## A survey of crystals with the Heusler structure that contain copper for a prescribed elastic constant C11

To find a crystal with an elastic constant C11 of 130.76 GPa, within 4.00 GPa, among 14 crystals with the Heusler structure that contain copper, the candidates are calculated successively with PET-OMat-S in UPET 0.3.1.

The candidates, together with their formation energies from earlier calculations, are listed below.

```
candidate	formation energy (eV/atom)
Cu2AuSn	0.0044
TiNi2Cu	-0.2895
GaCu2Ir	0.0218
Cu2AgGe	0.0991
CuAg2Sn	0.1049
CdCu2Pb	0.2316
CuHg2Sn	0.2884
Ni2CuMo	0.0929
Al2CuRh	-0.6236
ScInCu2	-0.3249
Al2CuAg	-0.0151
Ga2CoCu	-0.1003
CuAgPd2	-0.0308
Al2CoCu	-0.3687
```

For crystals with the Heusler structure that contain copper, earlier results suggest that a higher formation energy usually accompanies a lower elastic constant C11, and the candidates are chosen with this in mind.

For Al2CuRh, the first candidate, the calculation yields 178.76 GPa. The result lies above the target. A candidate with a higher formation energy is therefore selected, namely ScInCu2, at -0.3249 eV/atom, and its calculation yields 128.22 GPa. Accordingly, this is the crystal that was looked for, and no further candidates need be examined.